A formation energy of -0.4191 eV/atom, to within 0.0800 eV/atom, is the aim of a search among 11 crystals that contain silicon. Candidates are calculated one at a time with PBEsol in Quantum ESPRESSO 7.5.

The table below lists the volume per atom of the candidates as known from earlier calculations.

```
candidate            structure  volume per atom (Å³)
YVCu2Si4                  P4mm                  14.7
SiPbO3        cubic perovskite                  10.2
Hf2TaSi3C6                P3m1                  12.6
NiPd2PtSi3Ge                Pm                  14.3
RuSi                 rock salt                  14.1
Co2NiSi6                  Immm                  12.6
SiGe3O8                     C2                  14.6
Ag2HgSiTe4               I-42m                  30.8
CoNi3Si2Ge2                 Pm                  12.3
HfSiGe2O8                  I-4                   9.5
SiGe7                     Amm2                  22.4
```

The choice is guided by earlier results for crystals that contain silicon, in which those with a larger volume per atom mostly have a higher formation energy. The first candidate is SiGe3O8, for which a formation energy of -1.9637 eV/atom is obtained. The value lies below the target. The next candidate, SiGe7, has a larger volume per atom (22.4 Å³) and yields 0.0057 eV/atom. The result exceeds the target, and a candidate with a smaller volume per atom is therefore chosen, namely YVCu2Si4 (14.7 Å³). It yields -0.4023 eV/atom. The target value of -0.4191 eV/atom is reached with this crystal, after three runs in total.